Screening crystals of space group R32 for a target formation energy

We search 12 crystals of space group R32 for one with a formation energy of −2.731 eV/atom. A deviation of up to 0.100 eV/atom is accepted. Each candidate is calculated in turn with PW91 in SIESTA.

We already have the volume per atom of each candidate from earlier calculations. The values are as follows.

```
candidate  volume per atom (Å³)
LuSc2BiO6                12.968
Mg5Ag                    20.983
CuAu5                    17.099
Au5Sn                    18.767
Mg5Pb                    24.116
Sc2AlBiO6                12.527
Au5Sb                    19.011
Au5Bi                    19.651
Mg5In                    23.043
ScInO3                   12.699
Mg5Au                    20.368
ScAlO3                   10.344
```

Among crystals of space group R32, a larger volume per atom mostly goes with a higher formation energy. Earlier results show this. We use it to choose the next candidate.

The first candidate is CuAu5. Its formation energy comes out at 0.005 eV/atom. The result is too high. The search moves to a smaller volume per atom. The next candidate is ScAlO3, at 10.344 Å³. It yields −3.398 eV/atom. By a straight line through the last two results, the target lies near a volume per atom of 11.668 Å³. We take Sc2AlBiO6, whose volume per atom of 12.527 Å³ is closest among those left. It gives −2.690 eV/atom. This is within the tolerance of the target. This crystal is the one we were looking for.